The question is what biaxial strain in the (001) plane brings the volume per atom of NbCrN (P4/nmm) to 11.43 Å³, give or take 0.04 Å³. It is settled by PET-OMat-S calculations in UPET. The choice is restricted to -1.2, 0, +1.2 and +2.4 %.

Starting at +1.2 %, the value comes out at 11.54 Å³. 0 % is tried next because the value so far is too high and stretching a crystal usually gives it more volume. The result is 11.35 Å³. No available setting reaches 11.43 Å³ within the tolerance. The target sits between the neighbouring settings 0 % and +1.2 %, and a straight line between their results meets it at about +0.5 %. The nearer of the two is 0 %, which gives 11.35 Å³.